We search 8 crystals of two elements for a Fermi velocity of 5.22 ×10⁵ m/s, within 0.08 ×10⁵ m/s, running WC in FLEUR on a single candidate at each step. A relaxation with PBE+D3(BJ) precedes these calculations and supplies the crystal structures.

We already know the mean atomic mass of each candidate. The values follow.

| candidate | mean atomic mass (u) |
|---|---|
| TiSe2 (CdI2 type) | 69 |
| HfTe2 (CdI2 type) | 145 |
| InSe (zinc blende) | 97 |
| TaS2 (R3m) | 82 |
| TiS2 (CdI2 type) | 37 |
| TaS2 (CdI2 type) | 82 |
| InSb (P4/nmm) | 118 |
| CdS (WC type) | 72 |

The search draws on earlier results for crystals of two elements, which show that a higher mean atomic mass mostly comes with a higher Fermi velocity.

First, we calculate TaS2 (R3m) and obtain 2.80 ×10⁵ m/s. Too low, so we turn to HfTe2, whose mean atomic mass of 145 u is higher. It gives 5.22 ×10⁵ m/s. With this result, the crystal matches the target, and the search finishes.